**Selection of crystals that contain niobium by Young's modulus**

Among 11 crystals that contain niobium, one is sought whose Young's modulus equals 252 GPa to within 10 GPa. Candidates are calculated in turn with MACE-MPA-0, using MACE 0.3.16.

Listed below is the volume per atom of each candidate, as found in earlier calculations.

| candidate | volume per atom (Å³) |
|---|---|
| NbCoRu2 (P4/mmm) | 14.001 |
| SrNbAl2O6 (P4/mmm) | 10.235 |
| KLi3Nb4O12 (R3) | 12.036 |
| TiTaNbC3 (P3m1) | 10.921 |
| Ba3ZrNb2O9 (P-3m1) | 14.678 |
| Nb2Cd2O7 (Fd-3m) | 13.443 |
| BaSrHfNbO6 (Pmmm) | 14.289 |
| Ti2Nb2MoC5 (R-3m) | 10.730 |
| Hf2TaNbC4 (C2/m) | 11.827 |
| Na2TaNbO6 (P4/mmm) | 12.755 |
| NbCrMo2N4 (P-6m2) | 9.893 |

Among crystals that contain niobium, a larger volume per atom has generally gone together with a lower Young's modulus in earlier results, and the search makes use of this. For Ti2Nb2MoC5, the first candidate, the calculation yields 446 GPa. The value lies above the target. The search therefore turns to Na2TaNbO6, whose volume per atom of 12.755 Å³ is larger, and obtains 253 GPa. Since this result is within the tolerance, the crystal in question is the one looked for.